# Search over biaxial strain in the (001) plane for a target strain normal to the plane of TaNb3As2P2 (Cm)

The aim was to find the biaxial strain in the (001) plane at which the strain normal to the plane of TaNb3As2P2 (Cm) reached −0.956 %, within 0.200 %. This was answered with PET-OMat-S calculations in UPET. Only the settings -2, -1, +1 and +2 % were available for the runs.

The first run, at −2 %, gave 1.882 %.

The next setting, +1 %, was chosen on the side indicated by the fact that a crystal that is stretched in a plane usually gets thinner across it, as the value so far was too high. It gave −0.908 %. This was close enough to −0.956 %, and the search was closed after two runs.